This section searches 9 films that contain arsenic for an electron affinity of 3.62 eV ± 0.03 eV. Calculations use HSE06+D3(BJ) in VASP 6.6.1, one candidate at a time. Structure relaxation was carried out with r2SCAN prior to the calculations reported here.

For each candidate, the band gap from earlier calculations is listed below.

| candidate | crystal structure | film | band gap (eV) |
|---|---|---|---|
| InAs(10-10) | wurtzite | 11.2 Å | 1.201 |
| Ga4Sb3As(010) | Cm | 4.3 Å | 1.692 |
| Al2InSb2As(010) | Cm | 6.6 Å | 0.817 |
| GaIn2Sb2As(010) | Imm2 | 19.9 Å | 0.505 |
| In3AsPN(010) | Cm | 8.1 Å | 1.568 |
| Ga3Sb2As(010) | Imm2 | 19.0 Å | 0.978 |
| Ga2InSbAs2(11-20) | P3m1 | 6.4 Å | 0.894 |
| Ga3In2As4P(11-20) | R3m | 4.1 Å | 2.327 |
| GaIn2SbAs2(010) | Imm2 | 19.3 Å | 0.957 |

Among films that contain arsenic, a larger band gap has mostly gone with a smaller electron affinity in earlier results, and the search uses this.

Ga3Sb2As(010) is calculated first. Result: 3.94 eV. The value is too high. In3AsPN(010), whose band gap is larger at 1.568 eV, is calculated next and gives 4.05 eV. The result for In3AsPN(010) moved away from the target, contrary to the rule of thumb. Band gap is therefore not the only factor. Since the value is above the target, Ga3In2As4P(11-20) is chosen for its larger band gap (2.327 eV). Result: 3.35 eV. Below target. A candidate with a smaller band gap is taken: Ga4Sb3As(010), band gap = 1.692 eV, giving 3.64 eV. The result matches 3.62 eV, so this crystal is the one sought. The search ends after four runs.